# Matching a required density of states near the Fermi level within films that contain tungsten

Candidates: 10 films that contain tungsten. The density of states near the Fermi level of each is calculated in turn with r2SCAN in the unnamed plane-wave code until one reaches 0.759 states/eV per atom within 0.030 states/eV per atom. For each candidate, mean nearest-neighbour distance is already available from earlier calculations:

| candidate | crystal structure | film | mean nearest-neighbour distance (Å) |
|---|---|---|---|
| TaW(100) | Cmmm | 9.6 Å | 2.697 |
| Ta10NiRuW8(110) | – | 9 Å, Ni at the surface | 2.691 |
| Zr3PtRuW2Si2(010) | – | 12 Å, Pt at the surface | 2.590 |
| Ta5RuW4(110) | P4/mmm | 9.0 Å | 2.704 |
| Al5W(10-10) | P6_322 | 12.8 Å | 2.677 |
| In3W2(110) | – | 13 Å, W at the surface | 2.860 |
| WSiO4(100) | Cmmm | 9.5 Å | 1.817 |
| Nb4WMo5(110) | P4/mmm | 6.8 Å | 2.720 |
| WMoN2(10-10) | P-3m1 | 7.3 Å | 2.094 |
| W3MoSi8(010) | Cmmm | 3.9 Å | 2.490 |

The choice of candidate follows a trend seen in earlier results for films that contain tungsten. There, a larger mean nearest-neighbour distance mostly comes with a higher density of states near the Fermi level. Starting with Zr3PtRuW2Si2(010), the calculated density of states near the Fermi level is 0.644 states/eV per atom. The last value is too low. Moving to a larger mean nearest-neighbour distance, the next candidate is Ta10NiRuW8(110), with 2.691 Å. It gives 0.768 states/eV per atom. This crystal satisfies the requirement, so no further candidates are checked. Total: two runs.